## Finding the share of Mg replaced by Ni that gives MgTe (NiAs type) the density I want

The question is at which share of Mg replaced by Ni the density of MgTe (NiAs type) reaches 7.5 g/cm³, within 0.2 g/cm³, and MACE-MPA-0 calculations in MACE are used to find it. The calculations can only be done at 0, 33.3, 66.7, 83.3 and 100 %, not at values in between.

The search begins at 33.3 %, which gives 5.6 g/cm³. The result lies below the target, and a second run at 0 % is needed to see which way the value moves. It comes out at 4.7 g/cm³.

Since the value moved away from the target, 66.7 % on the opposite side comes next and gives 6.8 g/cm³. Following a linear estimate based on the last two runs, the target lies near 89 %. The nearest available choice, 83.3 %, gives 7.5 g/cm³. The result is within the tolerance, which ends the search after four runs.

Putting the runs together in the order they were made gives the following table.

```
share replaced (%),density (g/cm³)
33.3,5.6
0,4.7
66.7,6.8
83.3,7.5
```